# Searching crystals of space group R-3m for a given transverse speed of sound

This section searches 14 crystals of space group R-3m for a transverse speed of sound of 4.3 km/s, with a tolerance of 0.2 km/s. We compute the transverse speed of sound of one candidate after another with PET-OMAD-S in UPET.

For each candidate, the mean nearest-neighbour distance is already known from previous calculations. The table collects these values.

| candidate | mean nearest-neighbour distance (Å) |
|---|---|
| HfTaC2 | 2.244 |
| TlBiSe2 | 3.008 |
| TiCu | 2.656 |
| TiW4 | 2.701 |
| Sr2HN | 2.623 |
| NaInS2 | 2.695 |
| YAlN2 | 2.197 |
| TaNbP2 | 2.509 |
| Zr2TiB6 | 2.006 |
| ZrTi2B6 | 1.980 |
| Hf5Al2C3 | 2.393 |
| K4CdP2 | 2.892 |
| Ca2PCl | 2.847 |
| Li4AgCl5 | 2.559 |

The choice of the next candidate follows a trend seen in earlier results for crystals of space group R-3m: a larger mean nearest-neighbour distance mostly comes with a lower transverse speed of sound.

We begin with NaInS2, which gives 2.7 km/s. This result is too low, so we turn to a crystal with a smaller mean nearest-neighbour distance: Hf5Al2C3, whose mean nearest-neighbour distance is 2.393 Å. It gives 3.0 km/s. We are below the target and move to YAlN2, whose mean nearest-neighbour distance of 2.197 Å is smaller. This gives 4.2 km/s. Here the result agrees with the target of 4.3 km/s, which identifies this crystal as the one sought.